The aim is to find the biaxial strain in the (11-20) plane at which InGaZnO4 (R3m) attains a minimum direct gap of 4.25 eV (tolerance 0.03 eV). Calculations with DSH in VASP are used to answer this. The structures used here are those obtained from an earlier relaxation with r2SCAN. The runs were restricted to -3, -1.5, 0, +1.5 and +3 %, and no other settings can be evaluated.

The search begins at 0 %, which gives 4.11 eV.

Since the value is too low and the direction is not yet known, +1.5 % is tried next. The result is 3.92 eV.

From the last two runs, a linear estimate puts the target at approximately -1.1 %. The nearest setting that can be used is -1.5 %, which gives 4.19 eV.

Because the previous step fell short, the search proceeds further, to -3 %. The value obtained is 4.27 eV.

This lies within the tolerance, and the search ends here.

Interpolation between the calculated points gives about -2.63 % for a value of exactly 4.25 eV.

For reference, every run from the preceding account is given below in the sequence in which it was made.

| strain (%) | minimum direct gap (eV) |
|---|---|
| 0 | 4.11 |
| 1.5 | 3.92 |
| -1.5 | 4.19 |
| -3 | 4.27 |